For Zr3Nb2C5 (I4/mmm), we seek the pressure giving a density of 7.056 g/cm³, with a tolerance of 0.030 g/cm³, from PET-MAD-S 1.6 calculations carried out in UPET 0.3.1. Calculations are available only at 0, 5, 10 and 20 GPa.

The calculation at 20 GPa, the starting point, gives 7.577 g/cm³. The value so far is too high. Since pressure raises the density, the next run used 10 GPa, which gave 7.321 g/cm³. Drawing a straight line through the last two results gives about −0.4 GPa for the target. At 0 GPa, the nearest setting available, the result is 7.038 g/cm³. This value falls within the tolerance, and no further runs are needed.